For 11 crystals of three elements, the question is which one has an electronic permittivity of 2.19, give or take 0.20. The electronic permittivity of each candidate is calculated in turn with PBEsol in VASP. For the crystal structures, a prior relaxation with PBE was used. The table below lists the minimum direct gap of each candidate, taken from earlier calculations.

```
candidate	structure	minimum direct gap (eV)
SiSnC2	P6_3mc	2.042
Cs2BrCl	R-3m	4.311
K2NaCl3	P-3m1	4.813
Rb2ZrCl6	Fm-3m	3.590
BaSr3F8	Pm-3m	6.536
SrPbCl4	R-3m	4.015
Al2GaN3	P3m1	2.779
Sr3CdF8	Pm-3m	4.710
YAl2N3	P3m1	2.570
CsCdF3	cubic perovskite	3.984
Cs2ZrCl6	Fm-3m	3.666
```

The choice of candidates follows a pattern seen in earlier results for crystals of three elements: a larger minimum direct gap mostly comes with a lower electronic permittivity.

The search begins with Cs2BrCl, which gives 2.47. Too high. The search turns to Sr3CdF8, whose minimum direct gap of 4.710 eV is larger, and finds 2.39. Here the search is complete. This is the crystal that matches 2.19.